Among 14 crystals of space group R3m, one with an effective hole mass of 1.970 mₑ is wanted, to within 0.070 mₑ. The effective hole mass is obtained for each candidate in turn with r2SCAN, using VASP 6.6.1. Values of the band gap for all candidates, obtained in earlier calculations, are collected in the table below.

| candidate | band gap (eV) |
|---|---|
| Ti3ZnCdO8 | 2.438 |
| LiInTe2 | 0.365 |
| Ba3AsPO8 | 5.199 |
| ZnCd4Te5 | 1.136 |
| Zn3Hg2Se4S | 0.405 |
| Si7Ge3 | 0.748 |
| AlIn4Sb5 | 0.315 |
| Al4As3P | 1.733 |
| ScCdPS | 2.291 |
| Al5SbAs2P2 | 0.587 |
| Y2Sc2InN5 | 0.980 |
| GaSb3As4 | 0.298 |
| Cd3PbS4 | 1.732 |
| ZnCd4Te4Se | 0.874 |

Earlier results for crystals of space group R3m show that those with a larger band gap mostly have a larger effective hole mass. This trend, which holds for crystals of space group R3m, guides the choice of candidates.

For ZnCd4Te5, the first candidate, the effective hole mass comes out at 0.220 mₑ. Too low, so the search moves to a larger band gap. Ba3AsPO8, at 5.199 eV, yields 2.718 mₑ. Since the result exceeds the target, Ti3ZnCdO8 is chosen next for its smaller band gap of 2.438 eV. Its value is 1.988 mₑ. The crystal sought has therefore been found, after three runs.